The task was to find the biaxial strain in the (0001) plane that brought the strain normal to the plane of InAgO2 (R-3m) to -0.295 %, within 0.050 %. Calculations were done with PET-MAD-S 1.6+D3(BJ) in UPET. The search was limited to the settings for which runs were possible, namely -1, -0.5, +0.5 and +1 %.

Starting at +1 %, we obtained -0.547 %.

Because a crystal that is stretched in a plane usually gets thinner across it, and the value so far was too low, we moved to +0.5 %. It gave -0.273 %.

This was within the tolerance, and the search ended after two runs.